Exercise: at which thickness of a film with (010) faces does the mean nearest-neighbour distance of InAlN2 (Pna2_1) reach 1.9269 Å, within 0.0020 Å? We answer this with calculations using PBEsol in VASP 6.6.1. Only the following settings can be computed: 6.6, 10, 13.3 and 16.6 Å.

We start at 16.6 Å. The result is 1.9332 Å. The first run used a setting at one end of the range, and its value is too high. Only settings on one side remain. The next run uses 13.3 Å. It gives 1.9276 Å. This value is close enough to the target of 1.9269 Å. The search stops here.